The mean nearest-neighbour distance of Cd3TeC (Pmmm) should come to 2.430 Å, within 0.002 Å. The question is which pressure achieves this, and PBE calculations in CP2K 2026.2 settle it. Runs were possible at a fixed set of values, namely 0, 1, 2 and 4 GPa.

The search begins at 1 GPa, which gives 2.442 Å. The value stands too high at this point. Because pressure usually brings the atoms closer together, the right move is clear. The search goes to 4 GPa. There it finds 2.410 Å. The last two runs define a straight line. It hits the target at roughly 2.1 GPa. At 2 GPa, the nearest setting, the value is 2.431 Å. This meets the target closely enough, and the search ends.